Among 13 crystals that contain phosphorus, we search for one with a density of 3.01 g/cm³ within 0.09 g/cm³. Candidates are computed one by one using PBE+D3 in GPAW.

The mean atomic mass of each candidate is already known and listed below.

```
candidate,structure,mean atomic mass (u)
AlGa4P5,Imm2,46
AlGaPN,P3m1,35
GaP,zinc blende,50
In2AsP,P3m1,84
Cd2PI,R3m,96
Al3SbP2,P3m1,44
GaAlP2,P-4m2,40
Ga3SbP2,P3m1,65
BP,zinc blende,21
In4SbAs2P,Pm,95
Ga2In2Sb3P,Amm2,96
Ga2AsP,P2_1/m,61
MgZnPI,P3m1,62
```

Within crystals that contain phosphorus, previous results link a higher mean atomic mass mostly to a higher density. The next candidate is chosen with this in mind.

Starting with Cd2PI yields 5.05 g/cm³. A lower mean atomic mass is needed, and AlGaPN (35 u) is calculated next, returning 3.71 g/cm³. Next is BP, whose mean atomic mass of 21 u is lower. Its result is 2.99 g/cm³. Matching the target of 3.01 g/cm³, this crystal is the one sought, found after three runs.